Here the candidates are 12 crystals of three elements, and the target is a longitudinal speed of sound of 3.2 km/s within 0.3 km/s. We compute it with PBEsol in Quantum ESPRESSO for one crystal at a time. Earlier calculations give the volume per atom of each candidate, as listed in the table below.

```
candidate         structure  volume per atom (Å³)
Al4PN3                P-43m                 12.61
K2ICl                P4/mmm                 37.21
KZnAs              P6_3/mmc                 25.70
MnPtAs         half-Heusler                 17.33
B3AsN2                I-4m2                  8.09
KBiS2                  R-3m                 26.59
SrMnO3     cubic perovskite                 10.86
SiGeO4               I4_1md                  8.64
ZrSiSe               P4/nmm                 17.94
Hg4TeS3               P-43m                 27.65
B3P2N                  Imm2                  9.51
Sc3ZrRu4              Im-3m                 16.07
```

In earlier work on crystals of three elements, crystals with a larger volume per atom mostly had a lower longitudinal speed of sound. We rely on this trend, within crystals of three elements, to pick the next candidate.

The first calculation, for SrMnO3, gives 7.6 km/s.

The value exceeds the target. Next is KZnAs, with a larger volume per atom, namely 25.70 Å³. The calculation gives 4.2 km/s.

A linear estimate from the last two points suggests a volume per atom near 30.06 Å³. The closest remaining candidate is Hg4TeS3, at 27.65 Å³, which gives 3.1 km/s.

The search ends here, since this is the crystal we wanted.